Goal for Ca2PI (R-3m): find the share of P replaced by As at which its entropy at 298 K reaches 36.93 J/(K·mol of atoms), within 0.20 J/(K·mol of atoms). We calculate this with PBEsol in VASP 6.6.1. The available settings are limited to 0, 33.3, 66.7 and 100 %, and the answer must be sought among these.

We started at 0 % and got 36.18 J/(K·mol of atoms). First run was at the edge of the available settings, and the value fell short. That leaves only settings on one side to try. Running 33.3 % next: 37.38 J/(K·mol of atoms). The target of 36.93 J/(K·mol of atoms) falls between the results for 0 % and 33.3 %, two neighbouring settings, but neither is within the tolerance. The closest is 33.3 %, at 37.38 J/(K·mol of atoms). A straight line between the two results reaches 36.93 J/(K·mol of atoms) at about 21 %.